Picking a crystal by its elastic constant C33 among crystals of space group I4/mmm

We are looking among 13 crystals of space group I4/mmm for one with an elastic constant C33 of 246.5 GPa, give or take 20.0 GPa. Each candidate is calculated separately with PBE in the unnamed code. The table shows the mean nearest-neighbour distance of every candidate, taken from earlier calculations.

<table>
<tr><th>candidate</th><th>mean nearest-neighbour distance (Å)</th></tr>
<tr><td>Cs2RbI3</td><td>3.82</td></tr>
<tr><td>TaBe12</td><td>2.16</td></tr>
<tr><td>YScPb</td><td>3.15</td></tr>
<tr><td>Y2InPb5</td><td>3.42</td></tr>
<tr><td>YSc4N5</td><td>2.23</td></tr>
<tr><td>YScSn</td><td>3.11</td></tr>
<tr><td>Sc3In2N5</td><td>2.25</td></tr>
<tr><td>Na4LiF5</td><td>2.21</td></tr>
<tr><td>Na4MgTe2Br2</td><td>2.87</td></tr>
<tr><td>YIn2BN4</td><td>1.88</td></tr>
<tr><td>Cs4RbCa2As3</td><td>3.49</td></tr>
<tr><td>W2MoN3</td><td>2.13</td></tr>
<tr><td>Fe4Co3Ni</td><td>2.46</td></tr>
</table>

Among crystals of space group I4/mmm, a larger mean nearest-neighbour distance has mostly gone with a lower elastic constant C33 in earlier results. That guides which candidate we try. We start with Na4LiF5: 93.8 GPa. Since that is too low, we choose W2MoN3, with a smaller mean nearest-neighbour distance of 2.13 Å, and obtain 585.4 GPa. Too high, which points to a larger mean nearest-neighbour distance. TaBe12, at 2.16 Å, gives 260.2 GPa. The search ends with TaBe12 at 260.2 GPa, after three runs.